**A search over biaxial strain in the (001) plane for a chosen band gap of Si11Ge (Cm)**

To find the biaxial strain in the (001) plane at which Si11Ge (Cm) had a band gap of 0.35 eV, within 0.02 eV, a series of optB88-vdW calculations was run in SIESTA 5.4.2. The crystal structures had been relaxed with PBE before these calculations were made. The calculations were restricted to the settings 0, +1.2, +2.4 and +3.6 %, and no other values were accessible.

A first run was made at 0 % and gave 0.67 eV. Since the first run was at the limit of the range and gave too high a value, every remaining candidate lay on one side of it. The following run used +1.2 % and returned 0.51 eV. A straight line through the last two runs reached the target at about +2.4 %. The nearest available setting was +2.4 %, which gave 0.36 eV. The result lay within the tolerance of the target, so the search for 0.35 eV was complete after three runs.